**On the longitudinal speed of sound of crystals of space group Pmm2 and the search for a target value**

We search 11 crystals of space group Pmm2 for a longitudinal speed of sound of 5.94 km/s, allowing a tolerance of 0.10 km/s. Each candidate is treated individually with VASP 6.6.1 at the PBEsol level. Earlier calculations provide the volume per atom for every candidate, as summarised in the following table.

| candidate | volume per atom (Å³) |
|---|---|
| AlCuRh2 | 13.1 |
| AlCuRu2 | 13.1 |
| MgZnHg2Te4 | 32.6 |
| TlCuSeS | 23.5 |
| Al2In2Sb3P | 29.3 |
| Al6Sb3AsP2 | 25.0 |
| Al2GaInSb2As2 | 27.1 |
| Co2NiRh | 11.4 |
| AlNiCuRh | 12.3 |
| Mg3CdSeS3 | 23.9 |
| ScTaAlGa | 17.1 |

As earlier results for crystals of space group Pmm2 show, candidates whose volume per atom is larger usually have a longitudinal speed of sound that is lower. The search is steered by this trend.

We begin with Co2NiRh, for which the longitudinal speed of sound comes out as 6.16 km/s.

The value lies above the target. The next candidate, AlCuRh2, has a larger volume per atom of 13.1 Å³ and gives 5.96 km/s.

This crystal is therefore the one sought, and the search ends after two runs.